Task: among 13 crystals of space group Imm2 that contain germanium, find one with a maximum zone-centre phonon frequency without LO shift of 437.8 cm⁻¹ (tolerance 20.0 cm⁻¹). Method: SevenNet-l3i5, in SevenNet, one candidate per run. For each candidate, the volume per atom is already available from earlier calculations:

| candidate | volume per atom (Å³) |
|---|---|
| W2MoSi4Ge2 | 14.26 |
| Hf2SiGeO8 | 10.83 |
| Sr6SiGeO2 | 26.19 |
| Cd6SiGeO2 | 19.15 |
| NiRu5Si3Ge3 | 13.18 |
| Si2GeSnO8 | 9.54 |
| HfSiGeSnO8 | 10.72 |
| Si3Ge7 | 22.60 |
| Si2Ge2PbC | 20.52 |
| Ge9Pb | 25.45 |
| ZrSi2Ge2C | 18.82 |
| Si4GeSn | 23.20 |
| Si2Ge3Sn | 24.01 |

Earlier results for crystals of space group Imm2 that contain germanium show that those with a larger volume per atom mostly have a lower maximum zone-centre phonon frequency without LO shift. This guides the choice among the candidates.

First, Cd6SiGeO2. Result: 272.4 cm⁻¹. The result falls short of the target. Next: W2MoSi4Ge2, whose volume per atom is smaller (14.26 Å³). Result: 429.9 cm⁻¹. The result matches the target 437.8 cm⁻¹, so this is the crystal looked for. The search stops after two runs.